Finding the right share of S replaced by Te for a target lattice parameter a of Zn4SeS3 (Amm2)

For Zn4SeS3 (Amm2), which share of S replaced by Te brings the lattice parameter a to 4.2192 Å, give or take 0.0200 Å? We find out by running PET-OMAD-S in UPET. Only the settings 0, 33.3, 66.7 and 100 % can actually be computed here.

The first run, at 66.7 %, gives 4.0961 Å.

This lies below the target. To see which way the value moves, we run at 33.3 % as well and get 3.9706 Å.

Going by a straight line through the two latest runs, the target sits at about 99 %. We run at 100 % and obtain 4.2213 Å.

That meets the target, so we stop after three runs.

The following table gathers the runs discussed above and keeps the order in which they were run.

| share replaced (%) | a (Å) |
|---|---|
| 66.7 | 4.0961 |
| 33.3 | 3.9706 |
| 100 | 4.2213 |